Searching over share of Ti replaced by Zr for a target lattice parameter c in HfTi3Si3Ge (Pm)

The task is to find the share of Ti replaced by Zr at which HfTi3Si3Ge (Pm) has a lattice parameter c of 6.928 Å. A result within 0.020 Å counts. We use PBE in the unnamed code. Keep in mind that we cannot pick any setting we like. Runs exist for 0, 33.3, 66.7 and 100 % and nothing else.

We begin with a run at 33.3 %. It returns 6.820 Å. We are too low, and one point says nothing about the slope. Next we run at 0 %, and get 6.692 Å.

Draw a straight line through the last two runs. It reaches the target at about 61 %. The nearest available setting is 66.7 %. It gives 6.923 Å. That is within the tolerance, so the search ends.